For HfO2 (P4_2/nmc), the strain along [001] under uniaxial stress that gives a band gap of 7.43 eV, within 0.01 eV, is sought here with DD-RSH-CAM in VASP 6.6.1. The crystal structures had been relaxed with HSE06 before these calculations. The accessible settings are limited to 0, +1.5, +3 and +4.5 %, and no intermediate values can be run.

The search starts at 0 %, which gives 7.32 eV. Because the opening run used the extreme setting and fell short of the target, the remaining options all lie on one side of it. Next in line is +1.5 %, with a result of 7.34 eV.

The last step went the right way but not far enough, so the next run is at +4.5 %, further on. It gives 7.43 eV. Here the result falls within the tolerance, which concludes the search.